The target is a formation energy of -1.6689 eV/atom, with a tolerance of 0.0600 eV/atom, and the candidates are 12 crystals of space group P-1. Their formation energy is calculated one by one with MACE-MPA-0 in MACE.

For each candidate, the mean nearest-neighbour distance is already known from earlier calculations. These values are listed below.

```
candidate    mean nearest-neighbour distance (Å)
CsKTl2O2                                   2.513
Cs2Li2SiO4                                 2.027
Ba3Ge2B6O16                                1.612
YSc8InN10                                  2.233
Li4SnO4                                    1.978
Ba2LaRuO6                                  2.185
TiSi2GeO8                                  1.803
HfSiSn2O8                                  1.909
K4SnO4                                     2.319
Hf3SnO8                                    2.062
Rb4SiO4                                    2.160
Sb4S5O5                                    2.167
```

Earlier results suggest a useful rule for crystals of space group P-1: where the mean nearest-neighbour distance is larger, the formation energy is mostly higher as well. The search followed this rule in choosing candidates.

The first calculation is made for Ba2LaRuO6 and gives -2.5211 eV/atom. The value falls short of the target, and the search therefore moves to a larger mean nearest-neighbour distance. For CsKTl2O2, with a mean nearest-neighbour distance of 2.513 Å, the result is -1.0334 eV/atom. A linear estimate from the two most recent results places the target near a mean nearest-neighbour distance of 2.373 Å. Among the crystals left, K4SnO4, with 2.319 Å, is closest and yields -1.6520 eV/atom. This crystal is therefore the one that was sought, found after three runs.